# Selecting among crystals that contain nitrogen by their shear modulus

Among 9 crystals that contain nitrogen, we look for one with a shear modulus of 153.4 GPa, within 7.0 GPa, calculating the shear modulus with HSE06 in the unnamed plane-wave code for one candidate at a time. The mean nearest-neighbour distance of each candidate is known from earlier calculations and is listed below.

| candidate | structure | mean nearest-neighbour distance (Å) |
|---|---|---|
| TaV2N3 | R32 | 2.0873 |
| Al4GaN5 | R-3m | 2.0276 |
| AgAsN2 | I-42d | 1.9364 |
| Ti3C2N | I4/mmm | 2.1255 |
| Y3CdN | Pm-3m | 2.6120 |
| V6CN2 | P-31m | 1.9723 |
| TiGe3N4O2 | P1 | 1.7877 |
| Ti3N | P6_322 | 2.0564 |
| Ta3MoN4 | P-6m2 | 2.2015 |

Earlier results for crystals that contain nitrogen show that those with a larger mean nearest-neighbour distance mostly have a higher shear modulus, and we use this to guide the choice among them.

Calculating Ti3C2N first, we find a shear modulus of 230.4 GPa. The value lies above the target, so we move to AgAsN2, whose smaller mean nearest-neighbour distance of 1.9364 Å should help. It gives 57.0 GPa. From a linear estimate based on the last two results, the target corresponds to a mean nearest-neighbour distance near 2.0415 Å. The closest remaining candidate is Al4GaN5 (2.0276 Å), which yields 219.9 GPa. A straight line through the last two results puts the target at a mean nearest-neighbour distance of about 1.9904 Å. Of the candidates left, V6CN2 comes nearest, with 1.9723 Å, and it gives 152.3 GPa. This is within the tolerance of the target value, so this crystal is the one we were looking for, found after four runs.